# Finding the strain along [001] under uniaxial stress that gives Cu3Au (Cu3Au type) a chosen Fermi velocity

The question is which strain along [001] under uniaxial stress brings the Fermi velocity of Cu3Au (Cu3Au type) to 8.468 ×10⁵ m/s within 0.010 ×10⁵ m/s. It is answered by runs with PBEsol in VASP 6.6.1. Results can be obtained at 0, +1, +2 and +3 % only.

At 0 %, the first calculation gives 8.555 ×10⁵ m/s. The first run used an end setting. Its result is too high. So the remaining candidates all lie on one side. The run at +1 % comes next. It yields 8.464 ×10⁵ m/s. This lies within the tolerance. The search ends after two runs. For exactly 8.468 ×10⁵ m/s, interpolation between the runs gives about +0.96 %.